# Finding the biaxial strain in the (110) plane that gives SrLaGaO4 (I4mm) a chosen volume per atom

We want to find the biaxial strain in the (110) plane at which SrLaGaO4 (I4mm) has a volume per atom of 12.910 Å³, with a tolerance of 0.020 Å³. To do this, we run PBEsol calculations in Quantum ESPRESSO at several settings. Keep in mind that the search is limited to the settings -1.5, -0.75, 0, +0.75 and +1.5 %, because runs can only be carried out at these.

At +0.75 %, the starting point, the calculation yields 13.264 Å³.
The result so far is too high. Since stretching a crystal usually gives it more volume, the next setting should lie on the side that corrects this, so we ran -0.75 %, which gave 13.034 Å³.
Assuming the result changes linearly through the last two runs, the target lies at about -1.56 %. Using the nearest possible setting, -1.5 %, we obtain 12.924 Å³.
This meets the target within the tolerance, and the search stops here. All together, three runs were made.